At what share of Ge replaced by Si does GeC (rock salt) arrive at a density of 5.51 g/cm³, give or take 0.10 g/cm³? The search below answers this with PBE calculations in GPAW. Because runs can only be performed at 0, 25, 50, 75 and 100 %, the question comes down to choosing among these settings.

The first run, at 75 %, gives 4.74 g/cm³. The result lies below the target. To find out which way to go, a second run is made at 50 %, and it gives 5.44 g/cm³. With that, the target of 5.51 g/cm³ is met within the tolerance, and two runs turned out to be enough.